Which biaxial strain in the (100) plane gives Ba2ZnN2 (I4/mmm) a density of 5.75 g/cm³, within 0.01 g/cm³? Calculations with PBEsol in VASP 6.6.1 will tell us. Here the choice is fixed in advance: a run is possible at -3, -2, -1 and 0 % and at no other setting.

Starting with 0 %, the result is 5.61 g/cm³. We are too low at this point. The physics helps here: stretching a crystal usually lowers its density. So we move to −2 %, and that gives 5.75 g/cm³. Here the result is inside the tolerance, and the search is done after two runs.